### Setting the transverse strain of Ba3ZrTi2O9 (P4mm) by strain along [001] under uniaxial stress

Target: a transverse strain of 0.14 % ± 0.03 % for Ba3ZrTi2O9 (P4mm). Setting varied: strain along [001] under uniaxial stress. Method: MACE-MPA-0+D3(BJ) in MACE 0.3.16. Runs are available only at -1, -0.5, +0.5 and +1 %.

A first calculation at +1 % yields -0.27 %.

Because a crystal that is stretched in one direction usually shrinks across it, a value that is too low calls for a move toward +0.5 %. That run gives -0.14 %.

The last two results, joined by a straight line, point to about -0.58 %. We run the nearest available setting, -0.5 %, and obtain 0.13 %.

This is within the tolerance, and the search ends.